Among 11 crystals that contain barium, the aim is to find one whose Debye temperature equals 185 K to within 10 K. Candidates are calculated one after another with PBEsol in GPAW.

The mean atomic mass of each candidate is already known and is listed below.

```json
[
  {"candidate": "BaTiSO2", "structure": "P4/mmm", "mean atomic mass (u)": 50},
  {"candidate": "BaScGeH", "structure": "P-6m2", "mean atomic mass (u)": 64},
  {"candidate": "BaCdC2O6", "structure": "R-3m", "mean atomic mass (u)": 37},
  {"candidate": "BaNaVF6", "structure": "P312", "mean atomic mass (u)": 36},
  {"candidate": "BaAgBi", "structure": "P6_3/mmc", "mean atomic mass (u)": 151},
  {"candidate": "Ba2BiPO6", "structure": "Fm-3m", "mean atomic mass (u)": 61},
  {"candidate": "Ba3PbS4", "structure": "Pm-3m", "mean atomic mass (u)": 93},
  {"candidate": "BaSnO3", "structure": "cubic perovskite", "mean atomic mass (u)": 61},
  {"candidate": "BaSrPb4", "structure": "P2_1/m", "mean atomic mass (u)": 176},
  {"candidate": "BaMgC2O6", "structure": "R-3m", "mean atomic mass (u)": 28},
  {"candidate": "BaLiH3", "structure": "cubic perovskite", "mean atomic mass (u)": 29}
]
```

Within crystals that contain barium, earlier results link a higher mean atomic mass to a smaller value of Debye temperature in most cases. The candidates are chosen accordingly.

For BaScGeH, the first candidate, the calculation gives 286 K.

Too high a value calls for a higher mean atomic mass, so Ba3PbS4 (93 u) follows. It gives 240 K.

The result lies above the target. The search therefore moves to BaAgBi, whose mean atomic mass is higher at 151 u, and obtains 187 K.

This crystal fulfils the condition, which concludes the search.